Finding the biaxial strain in the (001) plane that gives KMgF3 (cubic perovskite) the volume per atom we want

Which biaxial strain in the (001) plane gives KMgF3 (cubic perovskite) a volume per atom of 12.645 Å³, to within 0.020 Å³? We find out by calculating with r2SCAN+rVV10 in VASP 6.6.1. We can only run calculations at 0, +0.8, +1.6 and +2.4 %, so those are the settings we have to work with.

We begin with 0 %, which gives 12.354 Å³. Right now we are too low. Here the physics helps: stretching a crystal usually gives it more volume. That points us to +1.6 %, which gives 12.645 Å³. That falls inside the tolerance around the target, and we are done after two runs.